Which share of Te replaced by Se gives ZnCd3Te4 (P-43m) the wanted volume per atom

We searched for the share of Te replaced by Se that gave ZnCd3Te4 (P-43m) a volume per atom of 31.2 Å³, within 0.3 Å³. The calculations used PBE in VASP. The answer had to come from runs at 0, 25, 50, 75 and 100 %. Those were the only settings allowed.

The first run was at 25 %. It gave 32.8 Å³. The value lay above the target. One run could not tell us which way to move. At 75 %, we got 29.7 Å³.

We drew a straight line through the last two results. It hit the target near 51 %. We ran the closest setting, 50 %, and got 31.2 Å³. That fell within the tolerance. No further run was needed.